**Finding a crystal with a given minimum direct gap among crystals that contain arsenic**

The task is to find, among 10 crystals that contain arsenic, a crystal with a minimum direct gap of 2.257 eV. The tolerance is 0.060 eV. The calculations use revTPSS in VASP, one candidate at a time. The geometries come from an earlier relaxation with r2SCAN, a separate method. The following table gives one known value per candidate, the mean atomic mass.

```
candidate          mean atomic mass (u)
VZnAsO6 (Cm)                       31.9
KCa4AsO3 (P-6m2)                   35.8
AlGa2Sb2As (Imm2)                  80.8
CoAsS (P2_13)                      55.3
KSnAs (P6_3mc)                     77.6
Al2Ga3InAs6 (Cm)                   69.0
CsCa4AsO3 (P-6m2)                  46.2
Al7Sb2As2P3 (R3m)                  48.2
CoAsS (Pca2_1)                     55.3
GaAs (wurtzite)                    72.3
```

Within crystals that contain arsenic, crystals with a higher mean atomic mass mostly show a smaller minimum direct gap. This comes from earlier results. It guides which candidate we try.

The search begins with Al2Ga3InAs6, which gives 0.722 eV.

The value is too low. We therefore choose a crystal with a lower mean atomic mass. That crystal is VZnAsO6, with 31.9 u. It gives 2.288 eV.

The result lies within the tolerance. So this is the crystal sought.